### Crystals of space group I-4 screened for a target volume per atom

We search 11 crystals of space group I-4 for a volume per atom of 15.0 Å³, within 0.8 Å³. Each candidate needs its own calculation. These use vdW-DF-C09 in SIESTA. The table below lists the candidates with their known mean atomic mass.

```
candidate,mean atomic mass (u)
AlGaCu2Se4,67
GaInTe5,118
GaIn4Sb5,114
LiIn2AgTe4,107
LiH2N,6
AlPSe4,62
AlGaSe5,70
Ca2TiGeN4,32
GaIn4P5,68
GaIn4As5,90
GaIn4N5,60
```

Earlier results for crystals of space group I-4 show a trend. Those with a higher mean atomic mass mostly have a larger volume per atom. We use this to choose the next candidate.

The first calculation is for LiIn2AgTe4. It gives 33.4 Å³. This is too high. So we pick a crystal with a lower mean atomic mass: Ca2TiGeN4, with 32 u. It gives 13.6 Å³. We are below the target. Next is AlPSe4, with a higher mean atomic mass of 62 u. Its result is 25.4 Å³. Too high. We move to a lower mean atomic mass and choose GaIn4N5 (60 u). The result is 15.0 Å³. The value agrees with 15.0 Å³ within the tolerance. So this crystal is the one we wanted.